Which of 9 crystals of space group C2/m has a band gap of 4.176 eV, within 0.100 eV? To answer this, the candidates are calculated one at a time with rev-vdW-DF2 in CP2K 2026.2. The geometry of each crystal was relaxed beforehand, using PBE.

The mean atomic mass is already known for all candidates. It is given in the table below.

```
candidate  mean atomic mass (u)
LiPS3                     26.82
NaPS3                     30.03
HfGe3O8                   43.70
Na3HF2                    18.00
Y2InN3                    55.78
Y2Si2O7                   31.45
KPS3                      33.25
YGa5N6                    43.46
TaNbAl6                   54.47
```

Earlier work on crystals of space group C2/m gives a rule. A higher mean atomic mass mostly means a smaller band gap. The search follows this rule.

The first calculation is for LiPS3. Its band gap is 1.712 eV. This is too low. So the next candidate should have a lower mean atomic mass. It is Na3HF2, with a mean atomic mass of 18.00 u. It gives 4.183 eV. So this crystal meets the target of 4.176 eV. The search stops.